What biaxial strain in the (0001) plane gives TaNb4C5 (R-3m) the volume per atom we are after

The aim was a volume per atom of 11.156 Å³ for TaNb4C5 (R-3m), within 0.030 Å³, by adjusting the biaxial strain in the (0001) plane. All runs were PET-OMAD-S calculations in UPET 0.3.1. We can run at 0, +1.5, +3 and +4.5 %, but not at anything in between or beyond those.

The first run, at +3 %, gave 11.341 Å³. So far the value had come out too high. As stretching a crystal usually gives it more volume, the sensible next step was +1.5 %, and that run gave 11.176 Å³. That falls within the tolerance, so no further runs were needed.